This section searches 11 crystals that contain calcium for an effective electron mass of 1.20 mₑ, with a tolerance of 0.01 mₑ. The effective electron mass of each candidate is computed in turn with SIESTA 5.4.2 at the PBEsol level. Earlier calculations provide the band gap for all candidates, as listed below.

\begin{tabular}{lr}
\hline
candidate & band gap (eV) \\
\hline
SrCaLi4Nb4O14 (Amm2) & 1.91 \\
Ca2PCl (R-3m) & 1.43 \\
Ca3PbF8 (Cmmm) & 5.02 \\
CsCaBr3 (cubic perovskite) & 4.51 \\
KCaHfNbO6 (F-43m) & 2.35 \\
Ca2TiPbO6 (P4/mmm) & 0.35 \\
CaMg2CdI2N2 (Cmm2) & 0.94 \\
Ca2HfO4 (I4/mmm) & 3.40 \\
CaAgTeF (P4/nmm) & 1.48 \\
CaSiAs2 (I-42d) & 0.78 \\
Ca3In2P4 (Pnnm) & 0.68 \\
\hline
\end{tabular}

Among crystals that contain calcium, a larger band gap has mostly gone together with a larger effective electron mass in earlier results, and the choice was made accordingly.

Ca2TiPbO6 is calculated first. Its effective electron mass is 0.19 mₑ. The value is below the target, and CsCaBr3, with a larger band gap of 4.51 eV, is tried next. It gives 0.32 mₑ. Since the value is too low, the next candidate should have a larger band gap. Ca3PbF8 (5.02 eV) is chosen and gives 1.20 mₑ. The result matches the target of 1.20 mₑ, so this is the crystal sought. The search took three runs.